This entry seeks, among 11 crystals that contain tellurium, one with a density of 6.663 g/cm³, within 0.090 g/cm³. The density is calculated for one candidate at a time with PBE in CP2K 2026.2.

The mean atomic mass of each candidate is already known:

| candidate | structure | mean atomic mass (u) |
|---|---|---|
| ScTe | NiAs type | 86.3 |
| SnPbTeS | R3m | 121.4 |
| Ge4Bi3SbTe10 | Pm | 128.6 |
| SnPbTeSe | Cm | 133.1 |
| LuTe | rock salt | 151.3 |
| Pb5TeS4 | P-1 | 129.2 |
| Zn2Pb2Te3Se | Pmmm | 125.9 |
| TaAsTe4 | Cmmm | 127.7 |
| Pb2TeS | C2/m | 143.5 |
| KInTe2 | I4/mcm | 102.3 |
| ScGe2Sb3Te4Se4 | C222 | 98.7 |

Earlier results for crystals that contain tellurium show that those with a higher mean atomic mass mostly have a higher density. This guides the choice among the candidates.

For Pb2TeS, the first candidate, the calculation gives 7.640 g/cm³. With the result too high, TaAsTe4 is chosen for its lower mean atomic mass of 127.7 u. It returns 6.667 g/cm³. With this result, the crystal sought has been found, and the search stops after two runs.